Selection from crystals that contain indium by minimum direct gap

Among 11 crystals that contain indium, one with a minimum direct gap of 1.026 eV, within 0.080 eV, was sought. Each candidate was calculated in turn with G0W0@HSE06 in VASP. The structures used here came from an earlier relaxation with r2SCAN.

For all candidates the mean atomic mass was known in advance:

```
candidate   structure  mean atomic mass (u)
LaYIn2O6       P4/mmm                 55.35
In2TeSe          Fmmm                109.05
AlInSbAs         P3m1                 84.62
InCu2BTe4         I-4                 95.39
AlGa2In2P5        R3m                 55.09
In2CdGeP4       I-42m                 67.32
InCu2BS4          I-4                 47.62
Sc2GaInN4          Cm                 41.31
GaInN2           R-3m                 53.14
Ga3InP4         P-43m                 55.99
Ga2InAs2P        Imm2                 72.51
```

The candidates were ordered using earlier results for crystals that contain indium: in those, a higher mean atomic mass mostly meant a smaller minimum direct gap.

1. The calculation for In2CdGeP4, taken first, gave 1.708 eV.
2. Being too high, the result pointed to a higher mean atomic mass. AlInSbAs (84.62 u) was calculated next and gave 0.867 eV.
3. The value was below the target. A lower mean atomic mass was needed, and Ga2InAs2P, at 72.51 u, gave 1.627 eV.

Across three runs, the best result was 0.867 eV, obtained for AlInSbAs. The results and the rule guiding the search indicated that the wanted crystal should have a mean atomic mass between 72.51 u and 84.62 u. Since no untried candidate lay in that range, the search was ended there.